## Which of the crystals that contain arsenic has the wanted band gap

Using HSE06@PBE in GPAW, we calculate the band gap of candidates from a set of 8 crystals that contain arsenic, one at a time, until one lies within 0.050 eV of 2.096 eV. Structure relaxation was done beforehand, using PBE. We already know the mean atomic mass of all candidates. Here it is:

```
candidate,structure,mean atomic mass (u)
B3SbAs2,Imm2,51
AlB4As5,Imm2,44
Al4Ga2Sb4AsP,P3m1,70
Rb2PdBiAs,Amm2,112
Al2Ga3As3P2,Imm2,55
Al5GaAs3P3,Pmm2,44
LiAsO2,R-3m,28
Ga6AsP5,Pmm2,54
```

Within crystals that contain arsenic, earlier results link the two properties. Crystals with a higher mean atomic mass mostly have a smaller band gap, and we pick the next candidate with this in mind.

The first candidate is Al5GaAs3P3, and its band gap comes out as 1.974 eV. That is too low, so we move to a crystal with a lower mean atomic mass: LiAsO2, at 28 u. It gives 2.098 eV. This is the one we were looking for, found after two runs.